### Which of the arsenic-doped crystals has the wanted gap between filled and empty levels

Target: gap between filled and empty levels equal to 0.379 eV within 0.080 eV, among 9 arsenic-doped crystals. Method HSE06, code unnamed, one candidate per run. For reference, here is the change in volume per atom of every candidate, taken from earlier calculations:

```json
[
  {"candidate": "In4CuAg3Te8", "crystal structure": "P-4", "defect": "As-doped, cell of 32 atoms", "change in volume (%)": -1.64},
  {"candidate": "ZnGaNO", "crystal structure": "Pca2_1", "defect": "As-doped, cell of 32 atoms", "change in volume (%)": 4.73},
  {"candidate": "Y2O3", "crystal structure": "Ia-3", "defect": "As-doped, cell of 40 atoms", "change in volume (%)": 2.66},
  {"candidate": "TaNO", "crystal structure": "P2_1/c", "defect": "As-doped, cell of 48 atoms", "change in volume (%)": 3.15},
  {"candidate": "ZrSiO4", "crystal structure": "I4_1/a", "defect": "As-doped, cell of 24 atoms", "change in volume (%)": 7.70},
  {"candidate": "MgGeN2", "crystal structure": "Pna2_1", "defect": "As-doped, cell of 32 atoms", "change in volume (%)": 5.11},
  {"candidate": "MgSiO3", "crystal structure": "Pnma", "defect": "As-doped, cell of 40 atoms", "change in volume (%)": 6.40},
  {"candidate": "Al6Ge5", "crystal structure": "R-3c", "defect": "As-doped, cell of 66 atoms", "change in volume (%)": -0.01},
  {"candidate": "TiZnO3", "crystal structure": "R3c", "defect": "As-doped, cell of 40 atoms", "change in volume (%)": 5.73}
]
```

In arsenic-doped crystals, the change in volume per atom and gap between filled and empty levels have mostly moved together in earlier results: a larger change in volume per atom, a larger gap between filled and empty levels. That is used to pick the next candidate.

First candidate: As-doped TaNO, with a gap between filled and empty levels of 1.986 eV.

Too high, so next a crystal with a smaller change in volume per atom: As-doped Al6Ge5 (-0.01 %), which gives 0.000 eV.

That is below target. Next is As-doped Y2O3, with a larger change in volume per atom of 2.66 %. Result: 1.742 eV.

Nothing found. Going by the data collected and the rule the search follows, the window for change in volume per atom is -0.01 % to 2.66 %, and no remaining candidate sits inside it. The nearest value came from As-doped Al6Ge5: 0.000 eV.